We have 12 crystals of space group P6_3/mmc and want one with a density of states near the Fermi level of 1.04 states/eV per atom, within 0.03 states/eV per atom. The density of states near the Fermi level is calculated for one candidate at a time, with LDA using Elk. The crystal structures were relaxed beforehand with r2SCAN+D3(BJ), a different method from the one used for these values. The following table lists the candidates together with their mean atomic mass, which is already known.

<table>
<tr><th>candidate</th><th>mean atomic mass (u)</th></tr>
<tr><td>TiSe2</td><td>69</td></tr>
<tr><td>PtS2</td><td>86</td></tr>
<tr><td>TiTe2</td><td>101</td></tr>
<tr><td>HfS2</td><td>81</td></tr>
<tr><td>ZrSe2</td><td>83</td></tr>
<tr><td>NbSe2</td><td>84</td></tr>
<tr><td>NbTe2</td><td>116</td></tr>
<tr><td>RuSe2</td><td>86</td></tr>
<tr><td>ZrS2</td><td>52</td></tr>
<tr><td>TaS2</td><td>82</td></tr>
<tr><td>TiS2</td><td>37</td></tr>
<tr><td>NbS2</td><td>52</td></tr>
</table>

Earlier results for crystals of space group P6_3/mmc show that those with a higher mean atomic mass mostly have a higher density of states near the Fermi level, and this guides the choice of candidates.

1. For the first candidate, TiS2, the density of states near the Fermi level is 0.43 states/eV per atom.
2. As the value falls short of the target, a crystal with a higher mean atomic mass is chosen next. This is HfS2, at 81 u, and the result is 0.15 states/eV per atom.
3. Contrary to the rule of thumb, HfS2 takes us further from the target. This shows that the mean atomic mass is not the only thing that matters, and we go on. As the value falls short of the target, a crystal with a higher mean atomic mass is chosen next. This is NbTe2, at 116 u, and the result is 1.04 states/eV per atom.

With this result the search ends: this crystal is the one that was looked for.